Finding the shear strain between [100] and [010] at which Mg7ZnO8 (P2/m) reaches a target mean nearest-neighbour distance

At which shear strain between [100] and [010] does the mean nearest-neighbour distance of Mg7ZnO8 (P2/m) come to 2.0912 Å, within 0.0008 Å? This was determined from PBEsol calculations in VASP. Only the settings 0, +1.2, +2.4 and +3.6 % are accessible in the present set of runs.

The first run, at 0 %, gives 2.1014 Å. +1.2 % was tried next, because the first run, made at the end of the range of settings, gave a value that was too high and left candidates on one side only. It gave 2.0973 Å. Moving further in the same direction, to +2.4 %, yields 2.0915 Å. After three runs, the setting +2.4 % gives 2.0915 Å, which meets the target of 2.0912 Å.